The question is which biaxial strain in the (0001) plane gives MgSiO3 (R-3) a maximum zone-centre phonon frequency without LO shift of 796.2 cm⁻¹, allowing a deviation of 3.0 cm⁻¹. I answer it with VASP, at the PBEsol level. I can only run calculations at the following settings: -1.5, 0, +1.5 and +3 %.

Beginning with +3 %, I get 739.3 cm⁻¹. The first run used a setting at one end of the available range, and its result was too low. Only the settings on one side of it are left, so I run 0 % next. It gives 776.1 cm⁻¹. Drawing a straight line through the two latest results, I expect the target at roughly -1.6 %. The nearest setting I can use is -1.5 %. It gives 796.7 cm⁻¹. With this value inside the tolerance, the search is complete after three runs.